Calculations with LDA in Quantum ESPRESSO are used to locate the biaxial strain in the (0001) plane at which Mo2TeSe2S (P3m1) has a volume per atom of 19.562 Å³, within 0.050 Å³. Calculations are available only at -1.6, -0.8, 0, +0.8 and +1.6 %.

The initial run is made at 0 % and gives 19.804 Å³.

It is known that stretching a crystal usually gives it more volume. Given a result that is too high, the search continued with -0.8 %, which gave 19.564 Å³.

This meets the target 19.562 Å³ within the tolerance, and no further run is needed.